# Finding the pressure that gives Si4Sn3C (Pm) the right lattice parameter c

At what pressure does Si4Sn3C (Pm) arrive at a lattice parameter c of 8.241 Å, give or take 0.003 Å? The search below answers this with PBEsol calculations in SIESTA 5.4.2. Runs are available at 0, 0.5, 1 and 2 GPa and at no other settings.

The search begins at 0 GPa, where the result is 8.259 Å. It is known that pressure usually shortens the lattice parameters. Since the value found so far is too high, the search shifts accordingly to 0.5 GPa, where the result is 8.243 Å. The result sits close enough to the target to count as a hit, and the search finishes after two runs.